# Films that contain cadmium: a search by ionisation energy

Among 14 films that contain cadmium, which one has an ionisation energy of 4.32 eV, within 0.08 eV? Calculations with r2SCAN in the unnamed plane-wave code check one candidate at a time.

Earlier calculations provide the band gap. The table shows it for each candidate.

```
candidate             crystal structure    film  band gap (eV)
CdGeN2(010)                      Pna2_1   6.9 Å          1.354
Cd3SeS2(11-20)                    P-3m1   7.7 Å          0.612
NaCdSb(010)                        Pnma   7.1 Å          0.737
Zn2CdHg3Se3S3(10-10)               P31m   6.2 Å          2.065
Zn2Cd3Se2S3(11-20)                  R3m   6.1 Å          2.211
Cd4HgTe4Se(100)                    Imm2   6.8 Å          1.653
CdHg2Se2S(100)                   Cmc2_1  12.8 Å          1.090
Ba2CdAs2(100)                    Cmc2_1   4.6 Å          1.292
ZnCd2Hg3Te3S3(010)                   Cm   6.5 Å          1.274
ZnCd4Te4Se(100)                   I-4m2   4.5 Å          2.157
ZnCdSe2(11-20)                      R3m   4.1 Å          2.537
V2Cd2O7(110)                       C2/m  16.6 Å          2.983
CdSiBi2(110)                      I-42d   9.2 Å          0.161
Mg2CdHgTe4(11-20)                  P3m1  11.4 Å          1.760
```

Among films that contain cadmium, earlier results link band gap and ionisation energy. A larger band gap mostly means a higher ionisation energy. We pick candidates on that basis.

The calculation for Mg2CdHgTe4(11-20) comes first. It gives an ionisation energy of 5.57 eV. Above the target. The next candidate, NaCdSb(010), has a smaller band gap of 0.737 eV. It gives 4.28 eV. This crystal matches the target. The search ends.